It is to be determined which of 10 crystals that contain gallium reaches an effective hole mass of 0.10 mₑ, with a tolerance of 0.02 mₑ. The calculations are run one candidate at a time in CP2K, with LDA. The minimum direct gap of each candidate, known from earlier calculations, is listed in the table below.

| candidate | minimum direct gap (eV) |
|---|---|
| AlGa2BN4 (R3m) | 3.1 |
| GaInSe2 (P-3m1) | 0.3 |
| GaInS2 (R3m) | 0.8 |
| GaInSe2 (P-6m2) | 0.4 |
| Al5GaAs6 (P3m1) | 1.3 |
| GaN (wurtzite) | 2.0 |
| MgAlGaSe4 (I-4) | 2.1 |
| GaB3As2N2 (Pmm2) | 1.1 |
| AlGaS3 (R32) | 1.6 |
| AlGa2P2N (I-4m2) | 0.6 |

Earlier results for crystals that contain gallium show that those with a larger minimum direct gap mostly have a larger effective hole mass. This was used to guide the choice of candidates.

The search is started with MgAlGaSe4. Its effective hole mass is found to be 0.39 mₑ. Too high a value is found, so the search moves to a smaller minimum direct gap. For GaInSe2 (P-6m2), with 0.4 eV, 0.14 mₑ is obtained. Since the value is too high, a smaller minimum direct gap is looked for. GaInSe2 (P-3m1) (0.3 eV) is chosen and gives 0.11 mₑ. The target of 0.10 mₑ is met within the tolerance, so this crystal is the one that was looked for.